Which value of the pressure gives BaSn2PbO6 (Pmm2) the wanted lattice parameter b

We sought the pressure at which the lattice parameter b of BaSn2PbO6 (Pmm2) reaches 8.0577 Å, within 0.0100 Å. The lattice parameter b was calculated with PBE in VASP. Only 0, 4, 8 and 16 GPa are available as settings for the runs.

We started at 0 GPa. This gives 8.3287 Å. It is known that pressure usually shortens the lattice parameters. The result so far was too high, so the next setting was 4 GPa. This gave 8.2462 Å. A straight line through the last two runs points to about 13.1 GPa. The run at 16 GPa, the nearest setting, gives 8.0593 Å. The result is close enough to 8.0577 Å, so no further runs were needed.